The goal is to find, among 9 films that contain nitrogen, a crystal whose ionisation energy is 5.544 eV to within 0.060 eV. The ionisation energy was computed with r2SCAN in VASP 6.6.1, candidate by candidate. From earlier calculations we already know the mean nearest-neighbour distance of every candidate:

| candidate | crystal structure | film | mean nearest-neighbour distance (Å) |
|---|---|---|---|
| Ga2PN(11-20) | R3m | 7.0 Å | 2.01 |
| Mg3BN3(110) | P4/mmm | 4.4 Å | 1.75 |
| Al3InN4(010) | Cm | 6.4 Å | 1.86 |
| YSc2In3N6(100) | C2/m | 20.9 Å | 2.28 |
| KCSN(010) | Pbcm | 6.6 Å | 1.69 |
| Sc2AlN3(001) | I4/mmm | 13.1 Å | 2.06 |
| Al2Ga3SbAs3N3(10-10) | P31m | 5.1 Å | 2.08 |
| Al2PN(11-20) | R3m | 6.9 Å | 1.96 |
| ZnGeN2(11-20) | R3m | 4.8 Å | 1.82 |

For films that contain nitrogen, earlier results suggest that those with a larger mean nearest-neighbour distance mostly have a lower ionisation energy. That helps narrow down which candidate to try.

1. Al3InN4(010) comes first, at 5.712 eV.
2. Since the result is above the target, I picked a crystal with a larger mean nearest-neighbour distance, Ga2PN(11-20) with 2.01 Å, and got 5.521 eV.

This one meets the target of 5.544 eV, so the search ends here after two runs.